Goal: a mean nearest-neighbour distance of 2.4443 Å for Si2Ge5Sn (P3m1), within 0.0008 Å, by choosing the strain along [0001] under uniaxial stress. Method: r2SCAN, run in VASP 6.6.1. Only the settings -1.5, -1, -0.5 and 0 % are open to us.

First run: at 0 %, the result is 2.4505 Å. At this point the value is too high. A known fact helps here: stretching a crystal usually moves its atoms apart. It points the search toward -1 %. The value for -1 % is 2.4390 Å.

The last two runs define a straight line. That line hits the target at roughly -0.54 %. The run at -0.5 %, the nearest setting, gives 2.4447 Å. This meets the target within the tolerance. The search took three runs.